# Adjusting pressure to reach a target band gap in Al3GaB2N6 (P3m1)

The aim is to find the pressure that brings the band gap of Al3GaB2N6 (P3m1) to 5.171 eV, within a tolerance of 0.004 eV. The calculations are carried out with HSE06@PBE in GPAW 26.7.0. Prior to these calculations, all structures had been relaxed using PBEsol. No settings other than 0, 4, 8 and 12 GPa could be computed in this series.

The initial run at 0 GPa returned 5.007 eV.

Since the first run already sat at the end of the range and fell short of the target, the only settings left to test are on the opposite side. Setting 8 GPa was taken next and gave 5.170 eV. The target is thus met within the tolerance, and the search concludes.